Calculations with MACE-MPA-0 in MACE 0.3.16, carried out for one candidate at a time, are used to find which of 10 crystals of space group P6_3 that contain oxygen has a formation energy of -3.014 eV/atom within 0.070 eV/atom. Each candidate's volume per atom has been determined in earlier calculations. The values are as follows.

| candidate | volume per atom (Å³) |
|---|---|
| LiIO3 | 13.9 |
| RbScSiO4 | 18.2 |
| InIO3 | 15.4 |
| RbGaSiO4 | 16.2 |
| NaLiSO4 | 13.5 |
| RbLiSO4 | 15.8 |
| RbAlGeO4 | 16.7 |
| RbInSiO4 | 18.0 |
| SnSiO4 | 19.8 |
| RbAlSiO4 | 15.7 |

For crystals of space group P6_3 that contain oxygen, previous results show a lower formation energy in most cases where the volume per atom is larger. This relation directs the search. Calculated first, LiIO3 has a formation energy of -1.168 eV/atom. This is too high, so a crystal with a larger volume per atom is taken next: RbScSiO4, whose volume per atom is 18.2 Å³. It gives -3.047 eV/atom. This crystal is therefore the one sought, and the search ends.